**Finding the biaxial strain in the (001) plane that gives Ga2AsN (Cm) the density we want**

This example shows how to search for the biaxial strain in the (001) plane that brings the density of Ga2AsN (Cm) to 5.59 g/cm³, within 0.01 g/cm³. Each run is a vdW-DF-cx calculation in SIESTA 5.4.2. Each calculation has to use one of the settings listed here: -1, -0.5, 0, +0.5 and +1 %.

Starting at 0 %, we obtain 5.55 g/cm³.

So far the value is too low. Since stretching a crystal usually lowers its density, the next setting to try is −1 %, which gives 5.62 g/cm³.

If we draw a straight line through the last two results, it meets the target at roughly −0.57 %. We therefore run at −0.5 %, the closest available setting, and get 5.58 g/cm³.

The result is close enough to the target value of 5.59 g/cm³, so no further runs are needed.